For AlB3N4 (Imm2), we vary the pressure and calculate the band gap with rev-vdW-DF2 in VASP until it meets 2.166 eV, within 0.020 eV. Before these calculations, we relax all crystal structures with PBE+D3(BJ). Only the settings 0, 1.5, 3 and 4.5 GPa are available for runs.

The search begins at 0 GPa, with a result of 2.420 eV. Because the first run already sits at an extreme setting and its value is too high, the search can only move in one direction. The next run takes 1.5 GPa and yields 2.279 eV. A linear estimate from the last two runs puts the target near 2.7 GPa. We run at 3 GPa, the closest available setting, and obtain 2.167 eV. With the result inside the tolerance around the target of 2.166 eV, the search finishes after three runs.